### Searching among crystals of space group Imm2 for a chosen formation energy

Here the search runs over 11 crystals of space group Imm2: the aim is a formation energy of −2.160 eV/atom, within 0.090 eV/atom, and each candidate is calculated on its own with PBE in Quantum ESPRESSO.

Previous calculations supply the volume per atom of all the candidates, gathered in the table below.

| candidate | volume per atom (Å³) |
|---|---|
| Cd4HgTe5 | 36.54 |
| GeSn3Pb2 | 36.91 |
| Fe3CoB4 | 7.98 |
| AlGa3InAs5 | 24.81 |
| Ga3As2N | 19.08 |
| HfTiCrN3 | 10.20 |
| TiTaN2 | 10.38 |
| HfTi3O8 | 11.21 |
| NaS2N | 25.34 |
| Hf2TiSnPb4O12 | 14.17 |
| ZrNb2V2N5 | 10.35 |

For crystals of space group Imm2, past results indicate that the volume per atom and the formation energy tend to rise together. A larger volume per atom therefore points to a higher formation energy, which informs the next choice. The search opens with HfTi3O8, and the result is −3.134 eV/atom. The last result is too low. Going to a larger volume per atom means Ga3As2N, with 19.08 Å³, and its result is −0.221 eV/atom. A straight line through the last two points suggests a volume per atom near 13.84 Å³. Of those left, Hf2TiSnPb4O12 (14.17 Å³) comes closest, and yields −2.195 eV/atom. This crystal is the one the search set out to find.